**Selection of a crystal with a given minimum direct gap from a set of crystals of space group Cm that contain sulfur**

Calculations with PBEsol in SIESTA 5.4.2 are used to find, among 10 crystals of space group Cm that contain sulfur, a crystal whose minimum direct gap equals 0.231 eV to within 0.050 eV. Only one candidate is calculated at a time.

Known values of the mean atomic mass are collected for every candidate in the table below.

| candidate | mean atomic mass (u) |
|---|---|
| Ge3Sn2Te3S2 | 90 |
| ZnPbS2 | 84 |
| Cd4Te2SeS | 102 |
| Ge5Te3S2 | 81 |
| Mg4Te2SeS | 58 |
| Ge3Te2S | 84 |
| Zn4Te2SeS | 78 |
| Zn6Te3SeS2 | 77 |
| ZrSnPb2S6 | 82 |
| Mg5HgTe2Se3S | 71 |

Earlier results for crystals of space group Cm that contain sulfur show that those with a higher mean atomic mass mostly have a smaller minimum direct gap. This was used to guide the choice of candidates.

A first calculation is performed for ZnPbS2 and yields a minimum direct gap of 1.553 eV.

A crystal with a higher mean atomic mass is required because the result lies above the target. Cd4Te2SeS, with a mean atomic mass of 102 u, is calculated next and gives 0.160 eV.

As the value falls short of the target, a candidate with a lower mean atomic mass is chosen, namely Ge3Sn2Te3S2 (90 u), which yields 0.250 eV.

This crystal is thus the one sought, and no further candidates were calculated. In total, three runs were made.